## Finding the strain along [11-20] under uniaxial stress that gives Cd5Te4S (R3m) a chosen uniaxial stress

This section searches for the strain along [11-20] under uniaxial stress that gives Cd5Te4S (R3m) a uniaxial stress of 0.943 GPa, within 0.100 GPa, using Stillinger-Weber in LAMMPS. Only the settings -1.6, -0.8, +0.8 and +1.6 % can be used for runs.

Our first setting is −1.6 %. The result is −0.975 GPa.

The current value is too low. Since more stretching needs more tensile stress, the next setting has to lie on the side that corrects this, which is +0.8 %. It gives 0.477 GPa.

A linear estimate based on the last two runs points to about +1.57 %. At +1.6 %, the closest setting available, we obtain 0.944 GPa.

With 0.944 GPa at +1.6 %, the target is met, after three runs.